Locating the target elastic constant C44 in a screen of crystals with the rock-salt structure

Goal: find which of 8 crystals with the rock-salt structure has an elastic constant C44 of 24.3 GPa, within 1.0 GPa. Candidates are calculated one at a time with PET-OMAD-S in UPET 0.3.1.

Known mean nearest-neighbour distance of the candidates, from earlier calculations:

| candidate | mean nearest-neighbour distance (Å) |
|---|---|
| BaS | 3.173 |
| YS | 2.729 |
| SrSe | 3.099 |
| BaSe | 3.281 |
| SiC | 2.018 |
| BaTe | 3.472 |
| KBr | 3.275 |
| BaO | 2.755 |

In earlier results for crystals with the rock-salt structure, the elastic constant C44 is mostly lower where the mean nearest-neighbour distance is larger. This is used to pick candidates.

The first candidate is BaS, with an elastic constant C44 of 16.1 GPa. The result is below the target, so the next candidate has a smaller mean nearest-neighbour distance. SrSe, at 3.099 Å, gives 19.0 GPa. This is too low, so next is a crystal with a smaller mean nearest-neighbour distance: BaO, with 2.755 Å. It gives 34.1 GPa. With all three runs done, the search has not reached its target of 24.3 GPa. The mean nearest-neighbour distance sought should fall between 2.755 Å and 3.099 Å, as the results and the search rule indicate, but the untried candidates all lie outside that range. The closest value, 19.0 GPa, belongs to SrSe.